Calculations with PET-OMAD-S in UPET locate the biaxial strain in the (100) plane that brings the mean nearest-neighbour distance of Zn6Cd2TeSeS6 (Pm) to 2.3719 Å, within 0.0010 Å. The computed data cover only the settings 0, +1, +2 and +3 %.

The first run, at +1 %, gives 2.3816 Å. With the current value too high, the search moves to 0 %, because stretching a crystal usually moves its atoms apart. This setting gives 2.3725 Å. The result matches the target of 2.3719 Å within the tolerance, so the search ends after two runs.